The question was at which pressure the lattice parameter a of RhO2 (rutile) reaches 4.513 Å, to within 0.002 Å. I've tried to answer it with PBE calculations in VASP. The calculations can only be run at 0, 1.5, 3 and 6 GPa.

The first run, at 0 GPa, gave 4.525 Å. So far the value had come out too high. As pressure usually shortens the lattice parameters, the sensible next step was 3 GPa, and that run gave 4.503 Å.

Drawing a straight line through the last two results gives about 1.6 GPa for the target. The closest setting I could use was 1.5 GPa, and there the result was 4.514 Å. That falls within the tolerance, so no further runs were needed.

I've listed every run below in the order it was carried out.

| pressure (GPa) | a (Å) |
|---|---|
| 0 | 4.525 |
| 3 | 4.503 |
| 1.5 | 4.514 |